### Adjusting share of Sb replaced by P to reach a set lattice parameter b for ZnSnSb2 (I-42d)

The aim is to find the share of Sb replaced by P at which the lattice parameter b of ZnSnSb2 (I-42d) comes to 7.9714 Å, within 0.0500 Å, using r2SCAN calculations in VASP 6.6.1. The accessible settings are limited to 0, 25, 50, 87.5 and 100 %, and no intermediate values can be run.

A first run at 50 % yields 8.4742 Å. The result lies above the target, but one run cannot tell which way to move. At 87.5 %, the second run gives 8.1124 Å.

Right direction, but not far enough yet. At 100 %, further along, the result is 7.9925 Å. This meets the target of 7.9714 Å within the tolerance, and no further runs are needed after three runs.